# Screening crystals of space group Fm-3m that contain fluorine by band gap

The task is to identify which of 11 crystals of space group Fm-3m that contain fluorine has a band gap within 0.200 eV of 5.105 eV, calculating the band gap with HSE06 in the unnamed plane-wave code for one candidate at a time.

The candidates and their formation energies, as obtained in earlier calculations, are as follows.

| candidate | formation energy (eV/atom) |
|---|---|
| CaSnF6 | -3.2096 |
| MgMnF6 | -2.9201 |
| BaMnF6 | -3.1190 |
| MnZnF6 | -2.4546 |
| SrMnF6 | -3.1139 |
| SrGeF6 | -3.2112 |
| CaHfF6 | -4.0484 |
| CaSiF6 | -3.6703 |
| CaZrF6 | -4.0322 |
| CaTiF6 | -3.8349 |
| CaMnF6 | -3.1025 |

Earlier results show a trend for crystals of space group Fm-3m that contain fluorine. Those whose formation energy is higher mostly have a smaller band gap, and this guides the selection.

The first candidate is SrMnF6, with a band gap of 5.685 eV. Since the value is above the target, the next candidate has a higher formation energy: MgMnF6 at -2.9201 eV/atom, giving 5.035 eV. The search therefore ends: this is the crystal sought.